**Finding the share of Hf replaced by Zr that gives HfWN2 (P-6) a target lattice parameter a**

At which share of Hf replaced by Zr does the lattice parameter a of HfWN2 (P-6) reach 5.2367 Å, within 0.0010 Å? We answer this with PET-MAD-S 1.6 calculations in UPET. Only 0, 33.3, 66.7 and 100 % can be chosen as settings for a run.

At 100 %, the starting point, the result is 5.2528 Å.

The first run used a setting at one end of the range, and its value came out too high. That leaves only settings on one side, so the next run uses 66.7 %, which gives 5.2371 Å. With 5.2371 Å at 66.7 %, we are within range of 5.2367 Å, and the search ends after two runs.